The question here is which biaxial strain in the (0001) plane gives TiS2 (CdI2 type) a maximum zone-centre phonon frequency without LO shift of 372.26 cm⁻¹, to within 2.00 cm⁻¹. Calculations with PBE+D3(BJ), run in VASP, are used to answer it. The possible settings for a run are limited to -1.2, 0, +1.2 and +2.4 %, so the answer has to be found among these values.

A first calculation at 0 % returns 383.82 cm⁻¹. A second run at -1.2 % is needed, as the value is too high and one point alone cannot show which way to go. It yields 393.85 cm⁻¹. From the last two results a linear estimate of +1.4 % follows. The nearest available setting to this is +1.2 %, which gives 372.15 cm⁻¹. That is within the tolerance, and no further run is needed.